Using PBEsol in Quantum ESPRESSO, I searched for the share of Ga replaced by Al at which GaInN2 (R3m) has a band gap of 0.66 eV, to within 0.03 eV. The available runs cover 0, 33.3, 66.7 and 100 % and nothing in between.

My first calculation is at 33.3 %. It gives 0.46 eV.

The value is too low. With a single run I cannot tell the direction, so I make a second run at 0 %, which gives 0.21 eV.

A straight line through the last two runs reaches the target at about 60 %. The nearest setting available is 66.7 %, which gives 0.66 eV.

That is close enough, so no further runs were needed.